# Screening crystals of four elements by elastic constant C44

Which of 15 crystals of four elements has an elastic constant C44 of 92 GPa, within 3 GPa? The elastic constant C44 is calculated with PET-OMat-S in UPET, one candidate at a time. For every candidate, earlier calculations provide the mean nearest-neighbour distance, listed below.

```
candidate	structure	mean nearest-neighbour distance (Å)
Al5Ga5C6N2	P3m1	1.962
Ti4Co7Si3Ge3	R3m	2.401
Ti4Al3CoCu8	P4/mmm	2.569
GdMgHgPt	F-43m	3.033
ZnCd3SeS3	P3m1	2.507
BaHfCCl	R3m	2.552
BaZrFe2O6	P4/mmm	2.096
Ga2In2BiAs3	P3m1	2.624
Ga5Sb2As2P	R3m	2.503
Y2MnNiPb2	P-4m2	2.888
GdCo2GeSn	I4mm	2.529
CoNi3SiGe	P3m1	2.344
La2FeCoO6	Fm-3m	2.075
NbCrW2P2	P4mm	2.536
Cd2HgTe2S	P3m1	2.723
```

For crystals of four elements, earlier data suggest the mean nearest-neighbour distance and the elastic constant C44 mostly move in opposite directions: a larger mean nearest-neighbour distance usually means a lower elastic constant C44. This steers the search.

First up is GdMgHgPt, which gives 1 GPa.

The result is below the target. Moving to a smaller mean nearest-neighbour distance, we try CoNi3SiGe (2.344 Å), which gives 52 GPa.

Too low, so the next pick has a smaller mean nearest-neighbour distance. That is La2FeCoO6, at 2.075 Å, and it comes out at 85 GPa.

The last two results, taken on a straight line, suggest a mean nearest-neighbour distance of roughly 2.018 Å. Nearest to that among the rest is Al5Ga5C6N2 (1.962 Å), giving 90 GPa.

That matches 92 GPa closely enough, so this crystal is the one.